Setting the density of ZrHfO4 (Pc): a search over biaxial strain in the (001) plane

Target: a density of 8.39 g/cm³ for ZrHfO4 (Pc), within 0.01 g/cm³. Variable: biaxial strain in the (001) plane. Method: r2SCAN in VASP 6.6.1. Runs are available only at -1.5, -1, -0.5 and 0 %.

The first run, at 0 %, gives 8.25 g/cm³. The result so far is too low, and stretching a crystal usually lowers its density. This points to -1 %, which gives 8.37 g/cm³. The step was in the right direction but too small. At -1.5 %, further along, the result is 8.43 g/cm³. Settings -1.5 % and -1 % are neighbours, and the target 8.39 g/cm³ falls between their results. Both lie outside the tolerance, so no setting is accepted. -1 % comes closest, with 8.37 g/cm³. By linear interpolation the target corresponds to roughly -1.17 %.

All runs described above are listed below in the order performed.

```
strain (%)  density (g/cm³)
0                      8.25
-1                     8.37
-1.5                   8.43
```